Which pressure gives CaAg2S2 (P-3m1) a mean nearest-neighbour distance of 2.5984 Å? A deviation of up to 0.0090 Å is accepted. The mean nearest-neighbour distance is calculated with PET-MAD-S 1.6 in UPET. The available settings are 0, 5, 10 and 20 GPa. No others can be computed.

The first run, at 5 GPa, gives 2.6156 Å. So far the result is too high. We know that pressure usually brings the atoms closer together. That points to 20 GPa, which gives 2.5044 Å. The runs at 5 GPa and 20 GPa lie on either side of the target. A run at 10 GPa, between them, gives 2.5703 Å. No setting meets the target of 2.5984 Å. The neighbouring settings 5 GPa and 10 GPa bracket it, but neither result is within the tolerance. The closer one is 5 GPa, with 2.6156 Å. A straight line between the two results reaches 2.5984 Å at about 6.9 GPa.